We want the biaxial strain in the (0001) plane that brings the Fermi velocity of Rh2Ir (CdI2 type) to 5.35 ×10⁵ m/s. A deviation of up to 0.01 ×10⁵ m/s is accepted. The runs use PBE, in GPAW. Bear in mind that the runs are limited to -2.4, -1.6, -0.8 and 0 %.

We start at 0 %. The result is 5.17 ×10⁵ m/s.

Starting at an extreme setting gave a value that was too low. Only one direction is now open. The next run uses -0.8 % and returns 5.24 ×10⁵ m/s.

A linear estimate from the last two points puts the target near -2.06 %. We run at -2.4 %, the closest setting on offer, and get 5.35 ×10⁵ m/s.

That lies within the tolerance. The search is complete after three runs.